We want the strain along [001] under uniaxial stress at which Li4TiO4 (Cmcm) has a volume per atom of 10.22 Å³. A deviation of up to 0.01 Å³ is acceptable. The calculations use PBE in Quantum ESPRESSO 7.5. Runs are available only at -1, -0.5, 0, +0.5 and +1 %.

At -1 %, the first run yields 10.13 Å³. At this point the value is too low. A known fact helps here: stretching a crystal usually gives it more volume. It points the search toward 0 %. The value for 0 % is 10.17 Å³. By a linear estimate, the target lies at about +1.25 %. The nearest setting available is +1 %, which yields 10.21 Å³. This meets the target within the tolerance. The search took three runs.

The runs above are summarized in the table below. They appear in the order in which they were made.

```
strain (%),volume per atom (Å³)
-1,10.13
0,10.17
1,10.21
```